Target: an elastic constant C11 of 421.2 GPa within 10.0 GPa, among 12 crystals that contain boron. Each candidate is calculated in turn with PET-MAD-S 1.6 in UPET. For each candidate, the volume per atom from earlier calculations is as follows.

<table>
<tr><th>candidate</th><th>volume per atom (Å³)</th></tr>
<tr><td>AlB4P5 (R3m)</td><td>13.124</td></tr>
<tr><td>Tl2BC2 (I4/mmm)</td><td>15.416</td></tr>
<tr><td>AlInB2As4 (R3m)</td><td>19.313</td></tr>
<tr><td>MgTiB4 (P6/mmm)</td><td>8.917</td></tr>
<tr><td>GaB2SbAs2 (P3m1)</td><td>18.072</td></tr>
<tr><td>Al2BAsP2 (P3m1)</td><td>18.318</td></tr>
<tr><td>Ga2BN3 (R3)</td><td>9.348</td></tr>
<tr><td>B4P3N (R3m)</td><td>10.301</td></tr>
<tr><td>Al5B2As5P2 (R3m)</td><td>19.634</td></tr>
<tr><td>Al3B2AsP4 (R3m)</td><td>17.386</td></tr>
<tr><td>Ga2BSb2As (P3m1)</td><td>23.104</td></tr>
<tr><td>B4PN3 (P-43m)</td><td>7.431</td></tr>
</table>

In earlier results for crystals that contain boron, the elastic constant C11 is mostly lower where the volume per atom is larger. Candidates are chosen accordingly. Starting with AlInB2As4 gives 136.1 GPa. Since the value is too low, the search moves to a smaller volume per atom: Ga2BN3 (9.348 Å³), giving 421.7 GPa. This crystal meets the target 421.2 GPa within the tolerance and ends the search after two runs.